Identifying a crystal with a given density of states near the Fermi level among films with (010) faces that contain germanium

We search 11 films with (010) faces that contain germanium for one with a density of states near the Fermi level of 0.70 states/eV per atom to within 0.02 states/eV per atom. Candidates are calculated one after another using PBEsol in GPAW.

Earlier calculations provide the mean nearest-neighbour distance for every candidate. These values are collected below.

| candidate | crystal structure | film | mean nearest-neighbour distance (Å) |
|---|---|---|---|
| Pt2SiGe(010) | P2_1/m | 5.5 Å | 2.41 |
| VGeSn(010) | Fdd2 | 4.5 Å | 2.55 |
| Ba6SiGe3As2(010) | – | 8 Å, As at the surface | 2.96 |
| TiNbGe2(010) | Cmmm | 7.0 Å | 2.61 |
| NiPdGe2(010) | Pmc2_1 | 12.0 Å | 2.40 |
| Co2Ge(010) | Pnma | 3.8 Å | 2.42 |
| PtGe(010) | Pnma | 3.7 Å | 2.53 |
| Ba2SiGe(010) | Amm2 | 7.5 Å | 2.93 |
| Ba6SiGe3Pb2(010) | – | 8 Å, Pb at the surface | 3.00 |
| MoSiGe(010) | Fdd2 | 11.0 Å | 2.50 |
| W2MoSi4Ge2(010) | C2/m | 6.9 Å | 2.55 |

Earlier results for films with (010) faces that contain germanium show a tendency for the density of states near the Fermi level to be higher when the mean nearest-neighbour distance is larger. This is used to guide the selection. The search begins with VGeSn(010). Its density of states near the Fermi level is 0.79 states/eV per atom. The value exceeds the target, so we turn to a smaller mean nearest-neighbour distance and calculate MoSiGe(010) (2.50 Å), which yields 0.70 states/eV per atom. No further crystals need to be examined, since this one meets the target within the tolerance.